Goal: a Young's modulus of 62 GPa, within 8 GPa, among 12 crystals of three elements. Candidates are calculated singly with LDA in GPAW. From earlier calculations, the candidates have the following volumes per atom:

```
candidate,structure,volume per atom (Å³)
Zn3Te2Se,P3m1,24.9
ScNi2Sn,Heusler,14.2
AlCuPt,Imm2,13.1
Nb2AsP,Imm2,16.0
Ti3InC,Pm-3m,14.4
Na3PSe4,I-43m,22.4
Mg3ZnSe4,P4/mmm,19.1
HfAlAu,half-Heusler,19.6
Li2InAu,F-43m,16.1
KSnP,P6_3mc,27.5
TaNbW2,F-43m,16.1
ZrAlAu,half-Heusler,19.9
```

Guide for the search: in earlier results for crystals of three elements, a larger volume per atom mostly came with a lower Young's modulus.

1. The calculation for HfAlAu, the first candidate, gives 172 GPa.
2. This is too high, so the next candidate has a larger volume per atom: Zn3Te2Se, at 24.9 Å³. It gives 72 GPa.
3. Above the target: the next choice is KSnP, with a larger volume per atom of 27.5 Å³, giving 55 GPa.

This crystal is the one sought, and the search ends.